We are given 12 crystals that contain zinc and wish to find one whose maximum zone-centre phonon frequency without LO shift lies within 20 cm⁻¹ of 207 cm⁻¹. The maximum zone-centre phonon frequency without LO shift is computed for a single candidate at a time, with PBE+D3(BJ) in the unnamed plane-wave code. Each candidate's mean atomic mass is available in advance, and the values are set out below.

```
candidate  structure  mean atomic mass (u)
ZnCuAsBr         R3m                    71
ZnPb3O4         I4mm                    94
ZnSnO2        P2_1/m                    54
ZnSiN2         P-6m2                    30
ZnCd3Se4       I-42m                    90
MgZnCl4         C2/m                    39
ZnHgTeSe        Pmm2                   118
Zn2AsBr          R3m                    71
Zn3In2Te6       P3m1                   108
ZnGeN2         P-6m2                    42
ZnCl2           R-3m                    45
MgZnH4O4        C2/m                    16
```

For crystals that contain zinc, earlier results indicate that the maximum zone-centre phonon frequency without LO shift is mostly lower where the mean atomic mass is higher. We let this steer the search.

We begin with ZnSiN2, and its maximum zone-centre phonon frequency without LO shift is found to be 720 cm⁻¹. Since the value is too high, we choose ZnCl2, with a higher mean atomic mass of 45 u, and obtain 252 cm⁻¹. Too high, so a higher mean atomic mass is wanted. We take ZnSnO2 (54 u), which yields 567 cm⁻¹. The result for ZnSnO2 moved away from the target, against the rule of thumb, so the mean atomic mass is not all that counts. The search goes on. Since the value is too high, we choose ZnCuAsBr, with a higher mean atomic mass of 71 u, and obtain 263 cm⁻¹. To bring the value down, we move to ZnCd3Se4, whose mean atomic mass of 90 u is higher. Its result is 195 cm⁻¹. With this result we have found the crystal sought, and the search ends.